It is to be found which of 13 crystals of space group I-42d reaches a band gap of 1.6 eV to within 0.3 eV. For this, mBJ calculations in VASP 6.6.1 are run on one candidate at a time. The structures used here had been relaxed beforehand with r2SCAN.

For all candidates, the mean atomic mass is known in advance. The values are given in the following table.

```
candidate  mean atomic mass (u)
LiAlO2                     16.5
ZnBeO2                     26.6
AgInTe2                   119.5
CdSiP2                     50.6
CdGeN2                     53.3
TlCuSe2                   106.5
ZnBeS2                     34.6
SiO2                       20.0
InAlN2                     42.5
ZnBeSe2                    58.1
LiAlSe2                    48.0
GaAgTe2                   108.2
SnS2                       60.9
```

For crystals of space group I-42d, it is known from earlier results that a higher mean atomic mass mostly goes with a smaller band gap. Candidates are chosen with this in mind.

A first calculation was made for ZnBeO2, giving 4.6 eV. Since the result was too high, SnS2 was chosen next for its higher mean atomic mass of 60.9 u. A value of 2.9 eV was obtained. The last result lies above the target, which points to a crystal with a higher mean atomic mass. TlCuSe2, at 106.5 u, produces 0.0 eV. The search has been concluded without a match. On the basis of the results obtained so far and the rule used to guide the search, the wanted crystal is expected to have a mean atomic mass between 60.9 u and 106.5 u, but none of the untried candidates falls in that range. The closest result, 2.9 eV, was obtained for SnS2.